# Finding the pressure that gives Ti2CuAuSi4 (P-4m2) a chosen density

At which pressure does the density of Ti2CuAuSi4 (P-4m2) reach 7.330 g/cm³, within 0.030 g/cm³? We answer this with MACE-MPA-0 calculations in MACE. The calculations cover only the settings 0, 5, 10 and 15 GPa.

We start the search at 0 GPa, which gives 6.701 g/cm³. So far the value is too low. Given that pressure raises the density, the search turns to 5 GPa, where the calculation yields 6.908 g/cm³. Drawing a straight line through the last two results, we expect the target at about 15.2 GPa. The nearest setting we can use is 15 GPa, which yields 7.315 g/cm³. Here the result reaches the target of 7.330 g/cm³ within the tolerance, and the search ends.